Which of the crystals that contain scandium has the wanted effective hole mass?

To find which of 12 crystals that contain scandium has an effective hole mass of 1.7 mₑ within 0.1 mₑ, we run PBE calculations in ABINIT 10.8.3, one candidate at a time.

For reference, the following table lists the minimum direct gap of each candidate, taken from earlier calculations.

| candidate | structure | minimum direct gap (eV) |
|---|---|---|
| ScAlO3 | R3c | 4.8 |
| Li2ScAsS4 | C2/m | 1.9 |
| ScAlGa2N4 | P3m1 | 2.4 |
| ScAlGaInN4 | Cm | 2.0 |
| ScBO3 | R-3c | 4.2 |
| Sc5AlN6 | P31m | 0.8 |
| Y6ScGaN8 | C2/m | 0.7 |
| Sc2AlIn2N5 | Imm2 | 1.5 |
| YSc2AlN4 | Cm | 1.4 |
| Sc2AlInN4 | Cm | 1.6 |
| KScBr4 | Cmmm | 2.4 |
| ScTiTaO6 | P4_2nm | 2.5 |

The choice is guided by earlier results for crystals that contain scandium: those whose minimum direct gap is larger mostly have an effective hole mass that is larger.

Starting with Sc2AlInN4, the calculation gives 0.5 mₑ. The value falls short, so we move to ScBO3, with a larger minimum direct gap of 4.2 eV, and obtain 1.7 mₑ. This crystal fits the target of 1.7 mₑ, which ends the search.